Calculations with r2SCAN+D3(BJ) in VASP, one candidate at a time, are used to find which of 12 point defects in crystals that contain tantalum has a change in volume per atom of 3.917 %, within 0.200 %. Earlier calculations give the distance to the site's neighbours of each candidate, listed in the table below.

| candidate | crystal structure | defect | mean distance to neighbours (Å) |
|---|---|---|---|
| Ta2Se | P4/nmm | 25% Sb | 3.07 |
| TaS2 | P6_3/mmc | I-doped, cell of 24 atoms | 2.85 |
| TaNbW2Se8 | Pmm2 | Bi-doped, cell of 24 atoms | 3.00 |
| TaSnSe2S2 | Pm | P-doped, cell of 24 atoms | 2.54 |
| Ta2Mo2Se7S | P3m1 | 4.76% As | 2.52 |
| Ta2Se3S | P3m1 | I-doped, cell of 24 atoms | 2.86 |
| TaWSeS3 | P3m1 | 16.7% Sb | 2.98 |
| TaSn2Se4S2 | P3m1 | Cl-doped, cell of 36 atoms | 2.80 |
| ZrHfTa2Te8 | P2/m | Nb-doped, cell of 24 atoms | 2.82 |
| TaMoTeS3 | P3m1 | P-doped, cell of 24 atoms | 2.46 |
| HfTaTe2S2 | P3m1 | 12.5% Br | 2.86 |
| TaMoSe4 | P-3m1 | P-doped, cell of 36 atoms | 2.43 |

Earlier calculations on point defects in crystals that contain tantalum show that the change in volume per atom mostly increases with the distance to the site's neighbours. This rule, which we apply only to point defects in crystals that contain tantalum, guides the choice.

For the first candidate, TaWSeS3 with 16.7% Sb, we obtain a change in volume per atom of 2.881 %.

The result is below the target. The next candidate should have a larger distance to the site's neighbours, so we take Ta2Se with 25% Sb (3.07 Å) and obtain 3.948 %.

This crystal meets the requirement, and we stop here after two runs.